Reaching a set in-plane stress in Si3Ge2Sn3C4 (Cm) by adjusting the biaxial strain in the (001) plane

This section searches for the biaxial strain in the (001) plane at which Si3Ge2Sn3C4 (Cm) has an in-plane stress of -2.83 GPa, within 0.30 GPa. The runs use PBEsol in VASP. The data set covers -1.6, -0.8, +0.8 and +1.6 % and no intermediate settings.

At -0.8 %, the starting run gives -1.58 GPa.
So far the result is too high, and more stretching needs more tensile stress. This points to -1.6 % as the next setting. It gives -2.91 GPa.
That result is close enough to -2.83 GPa, and the search stops after two runs.
The value of -2.83 GPa itself would fall at about -1.552 %, by interpolation between the runs.